At which strain along [1-100] under uniaxial stress does the minimum optical phonon frequency of TaN (WC type) come to 506.7 cm⁻¹, within 1.0 cm⁻¹? Calculations with PBEsol, carried out in VASP, are used to answer this. The settings for which runs can be made are limited to 0, +0.8, +1.6 and +2.4 %. Values between or beyond these cannot be calculated.

The initial calculation at 0 % yields 532.0 cm⁻¹. The first run, at the extreme setting, gave a value that was too high, which leaves only one direction open. The run at +1.6 % comes next and yields 514.9 cm⁻¹. Drawing a straight line through the last two points puts the target near +2.37 %. The next run is therefore made at +2.4 %, the nearest available setting, and gives 507.0 cm⁻¹. This lies within the tolerance of the target value, and no further runs are needed.